For FeCoCuPd (Pmmm), where does the volume per atom hit 12.99 Å³, to within 0.04 Å³, as we vary the biaxial strain in the (001) plane? We find out with PET-OMat-S in UPET 0.3.1. Now, runs can be done at -3, -1.5, 0, +1.5 and +3 %, but not at any other setting.

We start at 0 %, which gives 12.63 Å³. The value so far is too low, and since stretching a crystal usually gives it more volume, the next setting to try is +3 %, which gives 12.99 Å³. That is close enough, and with two runs made the search is finished.